For MgZnO2 (P3m1), the share of Mg replaced by Cd that gives a lattice parameter a of 3.45 Å, within 0.01 Å, is sought here with SevenNet-l3i5 in SevenNet 0.13.0. Calculations can be carried out only at the following settings: 0, 33.3, 66.7 and 100 %.

The first run, at 66.7 %, gives 3.41 Å.

Too low so far. With only one run the direction is unknown, so 0 % is tried next and gives 3.30 Å.

Next, a linear estimate through the last two runs gives about 91 %, so the run is made at 100 %, the nearest available. It gives 3.45 Å.

That result lies within the tolerance, so the search stops here after three runs.